Strain along [1-100] under uniaxial stress and the transverse strain of In8TeSe4S3 (P3m1)

The runs below seek the strain along [1-100] under uniaxial stress at which In8TeSe4S3 (P3m1) has a transverse strain of -0.528 %, within 0.050 %. All of them were carried out with PBE+D3(BJ) in VASP. Because runs are possible only at -2, -1, +1 and +2 %, any setting outside this list lies beyond what the data set can address.

Starting at -2 %, the value obtained is 0.540 %. The value so far was too high, and since a crystal that is stretched in one direction usually shrinks across it, the search moved to +1 %, which gave -0.265 %.

According to a linear estimate based on the last two runs, the target is reached at about +2.0 %. The nearest available setting is +2 %, where the result is -0.525 %. As this lies within the tolerance of the target, the search ended at this point.